In this example, the thickness of a film with (11-20) faces is sought at which the ionisation energy of B2PN (R3m) reaches 4.946 eV, within 0.030 eV. The question is answered by calculations with rSCAN in VASP 6.6.1. Before these calculations, the crystal structures had been relaxed with r2SCAN. Runs are restricted to a fixed set of settings, namely 5.8, 7.2, 8.6 and 10.1 Å.

The search is started at 7.2 Å, where 5.262 eV is obtained.
This value is too high. From a single run it cannot be told in which direction to go, so a second run is made at 10.1 Å. It gives 4.958 eV.
This is within the tolerance, so the search is complete.